# Candidate selection for a required formation energy among crystals that contain zirconium

Which of 13 crystals that contain zirconium has a formation energy of -1.098 eV/atom, within 0.100 eV/atom? Candidates are calculated one by one, using r2SCAN in the unnamed plane-wave code.

The mean nearest-neighbour distance of each candidate is known from earlier calculations and is listed below.

| candidate | structure | mean nearest-neighbour distance (Å) |
|---|---|---|
| Zr3TiN2 | Amm2 | 2.184 |
| Mg4ZrHfO8 | C2/m | 2.034 |
| ZrHfO4 | P2_1 | 2.081 |
| Zr3HfCN3 | Amm2 | 2.280 |
| BaSrZr2O6 | I-42m | 2.223 |
| Zr2HfTiSe8 | P-4m2 | 2.643 |
| ZrTi2VN2 | Amm2 | 2.063 |
| ZrHf2C3 | I4/mmm | 2.318 |
| ZrSiGeSnO8 | Imm2 | 1.859 |
| ZrHfCu | I4mm | 2.823 |
| Zr3C2 | R-3m | 2.290 |
| Zr3Ag3Hg2 | Pmm2 | 2.911 |
| ZrVRu | P-62m | 2.594 |

The selection draws on earlier results for crystals that contain zirconium, in which a larger mean nearest-neighbour distance has mostly been accompanied by a higher formation energy.

1. The first candidate is ZrHfCu, with a formation energy of -0.148 eV/atom.
2. The value exceeds the target. We therefore moved to ZrVRu, whose mean nearest-neighbour distance is smaller at 2.594 Å, and obtained -0.188 eV/atom.
3. Being too high, this points towards a smaller mean nearest-neighbour distance. The candidate ZrHf2C3, with a mean nearest-neighbour distance of 2.318 Å, gives -1.113 eV/atom.

That is within tolerance. ZrHf2C3 gives -1.113 eV/atom against a target of -1.098 eV/atom, found in three runs.